Finding the biaxial strain in the (001) plane that gives HfGeO4 (Cmmm) a chosen band gap

Calculations with G0W0@r2SCAN in VASP 6.6.1 are used to find the biaxial strain in the (001) plane at which the band gap of HfGeO4 (Cmmm) comes to 3.56 eV, within 0.01 eV. These calculations start from structures that had already been relaxed with r2SCAN. The available runs cover 0, +1, +2 and +3 % and nothing in between.

The first run, at 0 %, gives 3.72 eV. An extreme setting was tried first, and the result was too high. The settings on the far side of it do not exist, so the search turns to +2 %. This run gives 3.61 eV. Treating the change between the last two runs as linear, we expect the target near +2.9 %. The run at +3 %, the nearest available, gives 3.56 eV. This lies close enough to the target to end the search.

The table below lists every run described above, in the order in which it was made.

| strain (%) | band gap (eV) |
|---|---|
| 0 | 3.72 |
| 2 | 3.61 |
| 3 | 3.56 |